Selecting among crystals that contain silicon by transverse speed of sound

Which of the 13 crystals that contain silicon has a transverse speed of sound of 2.258 km/s? A result within 0.090 km/s is accepted, and the transverse speed of sound is obtained for each candidate separately from PET-MAD-S 1.6 calculations in UPET.

Values of mean atomic mass, already available for all candidates, are listed here.

```
candidate	mean atomic mass (u)
Ti6VW3Si6 (P312)	66.14
HfTa2Si6 (C222)	78.77
Si2Ge3Pb (Imm2)	80.21
TiVSi2 (R-3m)	38.74
HfSiSe (P4/nmm)	95.18
ZrTiMoSi6 (P2)	44.84
Ru2SiGe (Heusler)	75.71
La2Pd3IrSi4 (P4mm)	90.16
TaNbW2Si6Ge2 (Pm)	79.61
Si2Ge2SnC (Cm)	55.36
SiC5 (P-3m1)	14.69
W2SiC (P-6m2)	101.94
Si3Ge (P-4m2)	39.22
```

Earlier results for crystals that contain silicon show that those with a higher mean atomic mass mostly have a lower transverse speed of sound. This is used to guide the choice of the next candidate.

The first candidate is TiVSi2, and its transverse speed of sound is found to be 3.774 km/s. A value above the target calls for a crystal with a higher mean atomic mass. The choice falls on Si2Ge2SnC (55.36 u), which yields 3.264 km/s. A straight-line estimate gives a mean atomic mass of approximately 88.14 u for the target. Of the candidates left, La2Pd3IrSi4 lies nearest, at 90.16 u, and a value of 2.269 km/s is found. This result is within the tolerance of the target, so the search among the crystals is complete.